### Finding the share of Zn replaced by Hg at which ZnTe (zinc blende) reaches a set lattice parameter a

This search looks for the share of Zn replaced by Hg at which the lattice parameter a of ZnTe (zinc blende) equals 6.405 Å within 0.020 Å. Each run is a TM calculation in VASP. The available settings are 0, 25, 50, 75 and 100 %. I cannot run the calculation at any other value.

At 25 %, the first calculation yields 6.181 Å. The value is below the target. With a single run I cannot tell which direction raises it, so I try 50 % next and get 6.294 Å. The straight line through the last two results crosses the target at about 75 %. At the nearest setting, 75 %, I get 6.408 Å. This meets the target: 75 % gives 6.408 Å. I needed three runs.